I ran PBEsol in the unnamed plane-wave code to find the share of Se replaced by S at which Zn2AlAgSe4 (I-42m) reaches a Young's modulus of 64.3 GPa. The tolerance was 0.5 GPa. The settings available to me are 0, 25, 50, 75 and 100 %, and nothing in between.

At 0 %, the first result is 62.9 GPa. Since the first run already used a setting at the end of the range, there was nowhere to go but back. Its value had been too low. I moved to 25 %. That run gives 65.6 GPa. I ran out of settings to try. The target of 64.3 GPa is bracketed by 0 % and 25 %, which sit next to each other. Neither result is close enough. The best available is 25 %, at 65.6 GPa. Drawing a straight line between the two results, the target would fall at about 13 %.